Which of 13 films with (001) faces has an ionisation energy of 5.888 eV, within 0.100 eV? To answer this, we calculated the ionisation energy of the candidates one at a time, with PBE in GPAW 26.7.0. The geometries entering these calculations come from an earlier relaxation with PBEsol.

As a starting point, the band gap of each candidate, obtained in earlier calculations, is given in the table below.

| candidate | crystal structure | film | band gap (eV) |
|---|---|---|---|
| TiO2(001) | P2_1/c | 7.4 Å | 2.82 |
| GeSnO4(001) | P-42_1m | 6.1 Å | 1.41 |
| ZnO(001) | rock salt | 4.3 Å | 0.84 |
| Sb2O3(001) | Pccn | 8.1 Å | 2.06 |
| TaInO4(001) | – | 8 Å, O at the surface | 2.65 |
| Li4NF(001) | I4_1/a | 4.9 Å | 0.79 |
| AlN(001) | rock salt | 4.0 Å | 3.00 |
| ZrO2(001) | I4_1/amd | 13.3 Å | 3.15 |
| Hf2SeO3(001) | – | 10 Å, Se at the surface | 2.04 |
| MgGeO3(001) | C2/c | 10.2 Å | 2.67 |
| GeTe(001) | rock salt | 4.3 Å | 0.51 |
| AlHO2(001) | Pa-3 | 11.9 Å | 4.31 |
| MgNb2O5(001) | Cmcm | 4.9 Å | 1.19 |

Within films with (001) faces, earlier results show the band gap and the ionisation energy rising together for the most part, with a larger band gap mostly meaning a higher ionisation energy, and this informed the order of the search. The search opened with Li4NF(001), which gave 2.495 eV. This is too low, so we turned next to a crystal with a larger band gap, namely ZrO2(001), whose band gap is 3.15 eV. It gave 5.913 eV. With this result the sought crystal had been found, and no further candidates were examined.